# Screening crystals that contain iron by density

Which of 13 crystals that contain iron has a density of 8.6 g/cm³, within 0.2 g/cm³? The density is calculated with PBEsol in VASP 6.6.1, one candidate at a time. Known values of mean atomic mass for all candidates:

```
candidate             mean atomic mass (u)
SrFePt (Imma)                       112.85
FeCoPb2O6 (Fm-3m)                    62.52
FePdSi4 (R-3m)                       45.77
Sr4Fe3MoO12 (P4/mmm)                 40.30
Mn3Fe5 (Cmm2)                        55.50
NbFe3 (Cu3Au type)                   65.11
Al3FeNi2 (P-3m1)                     42.36
LiFeAs2O7 (C2)                       29.51
FePd3 (R-3m)                         93.78
VFeCu2Sb2 (P4mm)                     79.57
MnFeGe (P6_3/mmc)                    61.14
YCr5Fe7 (Imm2)                       56.91
Fe3Ni2 (Fmmm)                        56.98
```

Within crystals that contain iron, earlier results link a higher mean atomic mass to a higher density in most cases. Candidates are chosen with this in mind.

Candidate 1, NbFe3, yields 9.1 g/cm³. Above target, so the search moves to Fe3Ni2, with a lower mean atomic mass (56.98 u), and obtains 8.7 g/cm³. This crystal meets the target of 8.6 g/cm³, and the search stops here.